To find a crystal with a maximum zone-centre phonon frequency without LO shift of 264.01 cm⁻¹ within 5.00 cm⁻¹ among 10 crystals of space group F-43m that contain tungsten, candidates are calculated one after another with PBEsol in VASP.

Values of the bulk modulus, known from earlier calculations, are given for each candidate in the table below.

```
candidate  bulk modulus (GPa)
TiAlWMo                 205.7
WTeS                     68.1
TiTaRuW                 248.3
TaRuW2                  296.3
TaIrWMo                 296.3
TaRhWMo                 275.6
TiTaW2                  236.2
TiAlCuW                 163.6
TaRuWMo                 289.3
TaCoW2                  261.9
```

Among crystals of space group F-43m that contain tungsten, a higher bulk modulus mostly goes with a lower maximum zone-centre phonon frequency without LO shift, according to earlier results. The search uses this trend to pick the next candidate.

The search opens with TaRuW2, at 195.73 cm⁻¹. A value that is too low calls for a lower bulk modulus, so TiTaW2, whose bulk modulus is 236.2 GPa, is calculated next, giving 265.70 cm⁻¹. After two runs, TiTaW2 gives 265.70 cm⁻¹ and meets the target.